At which biaxial strain in the (001) plane does the maximum zone-centre phonon frequency without LO shift of Sr2P2CCl2 (C2/m) come to 1283.77 cm⁻¹, within 0.50 cm⁻¹? The following runs with PBE in VASP 6.6.1 settle this. Runs are limited to -3, -2, -1 and 0 %, and no other setting can be chosen.

We start at 0 % and obtain 1278.05 cm⁻¹. Since the first run already sat at one end of the range and fell short, the search can only continue in one direction. The next run uses -1 % and returns 1280.83 cm⁻¹. The linear estimate from the last two runs is about -2.1 %, so the next run is at -2 %, the nearest available setting. It gives 1284.11 cm⁻¹. That is close enough to 1283.77 cm⁻¹ to fall within the tolerance, and the search stops after three runs.